Among 14 crystals of two elements, one is sought whose Fermi velocity is 2.937 ×10⁵ m/s within 0.400 ×10⁵ m/s. Calculations with PBE in VASP are run on one candidate after another. We have the mean nearest-neighbour distance for all candidates from earlier calculations. They are listed here.

| candidate | mean nearest-neighbour distance (Å) |
|---|---|
| CoCu3 (Pmmm) | 2.499 |
| AuBi2 (fluorite) | 3.066 |
| Al3In (Pmmm) | 2.882 |
| TiMo2 (Fmmm) | 2.699 |
| NiCu3 (I4/mmm) | 2.535 |
| ScSb (rock salt) | 2.945 |
| AlIn3 (P4/mmm) | 3.166 |
| GeSb (NiAs type) | 2.926 |
| TiSi (R-3m) | 2.704 |
| Al2In (I4/mmm) | 2.913 |
| PtIr (R-3m) | 2.759 |
| NiPd (P-3m1) | 2.535 |
| SiPb (CsCl type) | 3.151 |
| TiV (R-3m) | 2.792 |

In earlier results for crystals of two elements, the Fermi velocity was mostly higher where the mean nearest-neighbour distance was larger. This helps decide which candidate to try.

1. The first candidate is AlIn3. Its Fermi velocity comes out at 9.820 ×10⁵ m/s.
2. The result is too high. We move to PtIr, whose mean nearest-neighbour distance is smaller at 2.759 Å, and get 4.646 ×10⁵ m/s.
3. The linear estimate is a mean nearest-neighbour distance of about 2.625 Å. TiMo2, whose mean nearest-neighbour distance is 2.699 Å, comes nearest and gives 4.496 ×10⁵ m/s.
4. The last result sits above the target. Next comes NiCu3, with its smaller mean nearest-neighbour distance of 2.535 Å, and it gives 5.563 ×10⁵ m/s.
5. With NiCu3 the result moved further from the target, so the mean nearest-neighbour distance is only a rough guide. We continue. Since the result is too high, we turn to CoCu3, which has a smaller mean nearest-neighbour distance (2.499 Å). It gives 2.889 ×10⁵ m/s.

So the answer is CoCu3, with 2.889 ×10⁵ m/s against a target of 2.937 ×10⁵ m/s.